Using r2SCAN in VASP 6.6.1, I search for the biaxial strain in the (001) plane at which the volume per atom of ZrHfTa2Si4 (Pmm2) equals 16.89 Å³, within 0.02 Å³. The settings at which I am able to carry out runs are 0, +1, +2 and +3 %.

I start with a run at +3 % and obtain 17.29 Å³. My result is too high at this point. Since stretching a crystal usually gives it more volume, the next setting should be +1 %. It gives 16.99 Å³.

A straight line through the last two runs reaches the target at about +0.3 %. The nearest setting available is 0 %, which gives 16.88 Å³. This is within the tolerance, so the search ends here.